The question is at which biaxial strain in the (0001) plane the minimum direct gap of YBe2N2Cl (P-6m2) reaches 3.09 eV, within 0.03 eV. This can be answered with calculations using GLLB-SC in GPAW 26.7.0. The atomic positions and cell shapes were taken from a prior PBE relaxation. The set of settings is fixed at -1.6, -0.8, 0, +0.8 and +1.6 %, and runs outside that set are not possible.

The first calculation is at +0.8 % and yields 3.41 eV. That is too high, and from one run alone it is not clear which way to go, so a second run is made at 0 %. It gives 3.24 eV. Fitting a straight line to the last two runs gives roughly -0.71 %. Taking the nearest available setting, -0.8 %, the result is 3.07 eV. This result is close enough to 3.09 eV, and the search ends after three runs.

To keep track, this table collects each run mentioned above in chronological order.

| strain (%) | minimum direct gap (eV) |
|---|---|
| 0.8 | 3.41 |
| 0 | 3.24 |
| -0.8 | 3.07 |